**Screening crystals of space group Fm-3m by transverse speed of sound**

Which of 12 crystals of space group Fm-3m has a transverse speed of sound of 1.4 km/s, within 0.1 km/s? This is found by calculations with r2SCAN in the unnamed code, one candidate at a time.

Earlier work provides mean nearest-neighbour distance for each candidate, as listed in the following table.

```
candidate   mean nearest-neighbour distance (Å)
Zn6SnO8                                    2.10
Ba2TaAlO6                                  2.15
Ba2LiReO6                                  2.11
Ba2LiRuO6                                  2.10
MnFeNi6                                    2.50
Cs2InSbBr6                                 3.10
MnFePd6                                    2.74
SrNb2PbO6                                  2.19
Cs2GePbI6                                  3.26
MnFePt6                                    2.76
BaTi2PbO6                                  2.15
Ba2InOsO6                                  2.18
```

Earlier results for crystals of space group Fm-3m show that those with a larger mean nearest-neighbour distance mostly have a lower transverse speed of sound. This is used to guide the choice.

The search begins with MnFePt6. It gives 2.2 km/s.

The value is too high. The next candidate, Cs2InSbBr6, has a larger mean nearest-neighbour distance (3.10 Å). For it, 1.4 km/s is obtained.

This crystal is accordingly the one looked for, and no further crystals are examined.